Target: an effective electron mass of 0.35 mₑ, within 0.01 mₑ. Candidates: 12 crystals of space group Cm. I calculate them one by one with r2SCAN, in VASP. I relaxed all crystal structures with PBEsol before these calculations.

I start from the minimum direct gaps calculated earlier for each candidate.

| candidate | minimum direct gap (eV) |
|---|---|
| Y3Sc2InN6 | 1.3 |
| GaInN2 | 1.1 |
| MgZnSn2O6 | 2.2 |
| MgZnGe2O6 | 2.4 |
| Zn5Se2S3 | 2.2 |
| In4Te2SeS | 0.6 |
| LuY3Si6N8O6 | 3.9 |
| ScGa2N3 | 2.6 |
| AlInO3 | 2.8 |
| Ge3PbSe4 | 0.4 |
| InSbTe2Se | 0.6 |
| ZrSnPb2O6 | 3.0 |

My choice follows earlier results for crystals of space group Cm, in which the effective electron mass is mostly larger where the minimum direct gap is larger. Starting with Ge3PbSe4: 0.16 mₑ. That is below the target. Next is MgZnSn2O6, with a larger minimum direct gap of 2.2 eV. Result: 0.27 mₑ. A linear estimate gives a minimum direct gap of about 3.5 eV. Among the remaining candidates, LuY3Si6N8O6 is closest with 3.9 eV. It gives 0.64 mₑ. The last two results, joined by a straight line, point to a minimum direct gap of about 2.6 eV. I pick ScGa2N3, at 2.6 eV, and get 0.23 mₑ. A straight line through the last two results puts the target at a minimum direct gap of about 3.0 eV. Of those left, ZrSnPb2O6 comes nearest, at 3.0 eV. It gives 0.35 mₑ. Done: ZrSnPb2O6, with 0.35 mₑ.